## Finding the share of S replaced by Se that gives Mo2TeS3 (single layer) a chosen lattice parameter b

We look for the share of S replaced by Se at which the lattice parameter b of Mo2TeS3 (single layer) reaches 5.6941 Å, within 0.0100 Å, using PBE in GPAW 26.7.0. The available settings are 0, 33.3, 66.7 and 100 %, and runs are limited to these.

We start at 0 % and obtain 5.6298 Å. Since the opening run used a limiting setting and its value was too low, only one side is left to try. Running 66.7 % next gives 5.7726 Å.

Drawing a straight line through the last two points puts the target near 30 %. We run the closest available setting, 33.3 %, and get 5.6958 Å. The target of 5.6941 Å is thus met within the tolerance after three runs.